### Matching of a target mean nearest-neighbour distance within a set of crystals that contain nickel

Among 15 crystals that contain nickel, the one with a mean nearest-neighbour distance of 2.48 Å, within 0.02 Å, is sought. The mean nearest-neighbour distance is calculated for one candidate at a time with PET-OMat-S in UPET 0.3.1.

For all candidates, the mean atomic mass is available beforehand. The values are listed below.

```
candidate            mean atomic mass (u)
MnNi6O8 (Fm-3m)                        36
Fe2Ni3Pd2Pt (Pmm2)                     87
Ni2Cu2Ir (R-3m)                        87
Fe3CoNi2P3 (Amm2)                      49
NiGe (Pmmn)                            66
Mn3Co2Ni7 (Pmmm)                       58
Ta2NiRuSi2 (R-3m)                      96
Zn4Ni3Cu (I4/mmm)                      63
NiMo2 (fluorite)                       84
CaNi2P2 (I4/mmm)                       44
TaNi (P4/nmm)                         120
Fe4Co3Ni (Im-3m)                       57
Li3Co4Ni2Ge3 (Imm2)                    49
InNi3N (Pm-3m)                         61
NiAg2Sn (Pmn2_1)                       98
```

Earlier results for crystals that contain nickel show that those with a higher mean atomic mass mostly have a larger mean nearest-neighbour distance. This was used to guide the choice of candidates.

The search is started with Ni2Cu2Ir, which gives 2.53 Å.

This result is too high, so a crystal with a lower mean atomic mass is taken next: NiMo2, with a mean atomic mass of 84 u. It gives 2.49 Å.

This crystal is thus the one sought, and no further candidates were calculated. In total, two runs were made.